From 14 sulfur-doped crystals that contain selenium, a crystal is to be identified whose gap between filled and empty levels is 0.816 eV, within 0.030 eV. The gap between filled and empty levels is obtained one candidate at a time from PBE+D3(BJ) calculations in VASP 6.6.1. Earlier calculations provide the distance to the site's neighbours for every candidate, as shown below.

| candidate | crystal structure | defect | mean distance to neighbours (Å) |
|---|---|---|---|
| Hf4TeSe7 | Pm | S-doped, cell of 24 atoms | 2.5431 |
| Bi3Sb3Te5Se4 | Cm | S-doped, cell of 30 atoms | 3.0204 |
| GaInTeSe | P-6m2 | S-doped, cell of 32 atoms | 2.5365 |
| WMo3TeSe7 | Cm | S-doped, cell of 24 atoms | 2.4090 |
| Sb4Te3Se3 | P-1 | S-doped, cell of 30 atoms | 2.9498 |
| Mo2TeSe3 | P3m1 | S-doped, cell of 24 atoms | 2.4156 |
| MoTeSe | P6_3mc | S-doped, cell of 24 atoms | 2.4148 |
| WMoSe4 | Pmma | S-doped, cell of 24 atoms | 2.4053 |
| WSe2 | P6_3/mmc | S-doped, cell of 24 atoms | 2.4114 |
| Sb3TeSe2 | P-3m1 | S-doped, cell of 48 atoms | 3.0025 |
| MoSe2 | P6_3/mmc | S-doped, cell of 24 atoms | 2.4037 |
| GaSe | R3m | S-doped, cell of 28 atoms | 2.3616 |
| WMoTeSe3 | P3m1 | S-doped, cell of 24 atoms | 2.4215 |
| ZrHfSe4 | P-3m1 | S-doped, cell of 36 atoms | 2.5391 |

Among sulfur-doped crystals that contain selenium, the gap between filled and empty levels has in earlier results mostly fallen as the distance to the site's neighbours rises, and the search is guided accordingly.

The search begins with S-doped WMoTeSe3. Its gap between filled and empty levels is calculated to be 0.629 eV. The result lies below the target. The next choice is therefore S-doped GaSe, whose distance to the site's neighbours of 2.3616 Å is smaller. Its result is 0.831 eV. As this agrees with the target value of 0.816 eV within the tolerance, this crystal is the one sought.